# Finding the strain along [010] under uniaxial stress that gives W4Mo3 (Fmm2) a chosen transverse strain

The aim here is a transverse strain of −0.52 % for W4Mo3 (Fmm2), to within 0.06 %, by adjusting the strain along [010] under uniaxial stress. Each trial is a calculation with rSCAN in VASP. Only the following settings can be computed: -2, -1, +1 and +2 %.

The search opens at −2 %, with a result of 0.61 %.

It is known that a crystal that is stretched in one direction usually shrinks across it. Because the result obtained so far is too high, the next run uses +1 %, and it yields −0.28 %.

The last two points, joined by a straight line, suggest about +1.8 %. So the next run is at +2 %, the nearest setting, with a result of −0.55 %.

This result is within the tolerance, which brings the search to an end.